**Which strain along [001] under uniaxial stress gives Cs2MgH2F2 (I4/mmm) the desired band gap**

For Cs2MgH2F2 (I4/mmm), we search for the strain along [001] under uniaxial stress that gives a band gap of 3.90 eV within 0.01 eV. The runs use PBE in ABINIT. The crystal structures were relaxed with PBEsol beforehand. Calculations are available only at -3, -1.5, 0, +1.5 and +3 %.

We start at 0 %. This gives 3.85 eV. The result is too low. To find the direction, we run at +3 % and obtain 3.76 eV. A straight line through the last two points meets the target near -1.7 %. We take -1.5 %, the nearest setting, which gives 3.89 eV. This value is close enough to 3.90 eV. The search is complete after three runs.

The following table gives every run in sequence.

```
strain (%)  band gap (eV)
0                    3.85
3                    3.76
-1.5                 3.89
```